# Si3N4 (P6_3/m): strain along [1-100] under uniaxial stress required for a given minimum direct gap

The strain along [1-100] under uniaxial stress at which the minimum direct gap of Si3N4 (P6_3/m) equals 4.435 eV, to within 0.005 eV, is found by calculations in GPAW 26.7.0 with PBEsol. Admissible settings: -2.4, -1.2, 0, +1.2 and +2.4 %. No intermediate values can be computed.

A first calculation at 0 % returns 4.389 eV. Since the value is below the target and one run gives no direction, the next run is at +2.4 %. The result is 4.433 eV. The result lies within the tolerance, and the search stops here, after two runs.